The search covers 13 crystals of space group Imm2. The target is a formation energy of -0.34 eV/atom with a tolerance of 0.05 eV/atom, and each candidate is calculated singly with r2SCAN+rVV10 in VASP.

The table below lists the volume per atom for each candidate. These values come from earlier calculations.

| candidate | volume per atom (Å³) |
|---|---|
| YScInN3 | 12.881 |
| B4PN3 | 10.786 |
| SiGe8C | 20.095 |
| WMo3Te8 | 25.795 |
| SiC | 11.241 |
| WMo3Se8 | 20.739 |
| GeSn2Pb2 | 34.846 |
| SiSn8C | 29.016 |
| WMo3S8 | 18.086 |
| Si2GeSn2 | 25.960 |
| WMo3Te6S2 | 24.101 |
| TaMo3Te8 | 26.104 |
| AlGaTeS2 | 25.212 |

The choice among candidates rests on a trend seen earlier for crystals of space group Imm2. There, a higher formation energy mostly accompanies a larger volume per atom.

1. First, YScInN3 is examined. Its formation energy is -1.43 eV/atom.
2. The target lies above this value. The next crystal should have a larger volume per atom, and TaMo3Te8, at 26.104 Å³, is chosen. Its result is -0.32 eV/atom.

This is the crystal that was looked for. No further candidate needs to be examined.